Which of 13 films that contain aluminium has an ionisation energy of 6.99 eV, within 0.10 eV, is examined here with MS2 in VASP 6.6.1, the ionisation energy being calculated for one candidate at a time. Prior to these calculations, the structures were relaxed with PBE.

Earlier calculations provide the band gap for each candidate, as summarized below.

| candidate | crystal structure | film | band gap (eV) |
|---|---|---|---|
| AlBiO3(11-20) | R3c | 10.8 Å | 2.42 |
| Al2GaSbAs2(010) | – | 12 Å, Sb at the surface | 0.80 |
| ScAlO3(001) | Pnma | 7.5 Å | 3.90 |
| AlGa2As3(11-20) | P3m1 | 8.1 Å | 1.30 |
| AlGaIn2As4(010) | Cm | 10.5 Å | 1.05 |
| AlSb(110) | zinc blende | 13.2 Å | 0.96 |
| Al2O3(100) | C2/m | 17.4 Å | 4.63 |
| AlN(10-10) | wurtzite | 5.4 Å | 2.74 |
| Al2B5N7(110) | – | 9 Å, Al at the surface | 0.43 |
| Al5As4P(11-20) | R3m | 4.0 Å | 2.36 |
| Sc2AlN3(10-10) | P-3m1 | 13.4 Å | 1.02 |
| Al2GaAs2P(010) | – | 12 Å, P at the surface | 1.33 |
| Al2GaAs3(010) | – | 12 Å, As at the surface | 1.32 |

For films that contain aluminium, it is known from earlier results that the ionisation energy is mostly higher where the band gap is larger. This relation served as a guide in the search. The first crystal examined is ScAlO3(001), and its ionisation energy is 6.59 eV. The value is too low, and Al2O3(100), having a larger band gap of 4.63 eV, is therefore examined. It gives 7.00 eV. The target of 6.99 eV is reached within the tolerance, and the search was completed after two runs with this crystal.